At what strain along [001] under uniaxial stress does the band gap of HfTiO4 (I-4m2) come to 2.216 eV (within 0.007 eV)? To find out, we ran PBE calculations in ABINIT. The available settings are -1, 0, +1 and +2 %, and no others can be run.

At +2 %, the first calculation gives 2.307 eV. The first run already used the setting at one end of the range, and the result came out too high. That leaves only the settings on one side, so the next run uses +1 %, which gives 2.271 eV. We are closer but not yet there, so the next run goes further, to 0 %. It gives 2.237 eV. A linear estimate based on the last two runs lands at about -0.6 %. The run at the nearest setting, -1 %, gives 2.201 eV. Neither -1 % nor 0 % gets within the tolerance, even though the target of 2.216 eV lies between their results and no other setting sits between them. -1 % comes closest with 2.201 eV. Drawing a straight line between the two results gives about -0.6 % for the target.